Calculations with PBEsol in VASP were performed for one candidate at a time, in order to identify among 13 crystals of four elements one whose formation energy is -2.5827 eV/atom, within 0.1000 eV/atom. For all candidates, the mean atomic mass is known in advance, as listed below.

| candidate | structure | mean atomic mass (u) |
|---|---|---|
| Sc2In2BN5 | R3m | 40.04 |
| Ta2NbAl2W3 | C2 | 132.54 |
| Li4La4SiGe5 | Cm | 69.62 |
| Zn2Pb2SeS3 | P3m1 | 90.04 |
| Ca12SiGe3O4 | Pmm2 | 39.55 |
| Al2GaBN4 | Cm | 23.82 |
| La2AlCoO6 | P4/mmm | 45.97 |
| Y2AsPO8 | I-42d | 34.31 |
| PtSn3Se2S6 | R-3m | 75.13 |
| Mn3Al5Cu3Hg | P4mm | 57.58 |
| Co2PdRuSi8 | Pmmm | 45.84 |
| AlGaAsN | I2_12_12_1 | 46.41 |
| ZrSi2GeO8 | Cm | 29.00 |

Earlier results for crystals of four elements show that those with a higher mean atomic mass mostly have a higher formation energy. This relation was used to guide the choice of candidates.

The first candidate is Zn2Pb2SeS3, whose formation energy was calculated as -0.4937 eV/atom.

A crystal with a lower mean atomic mass was needed after this high value, and ZrSi2GeO8, at 29.00 u, was calculated, giving -2.5309 eV/atom.

This crystal is thus the one that was looked for, and no further candidates were calculated.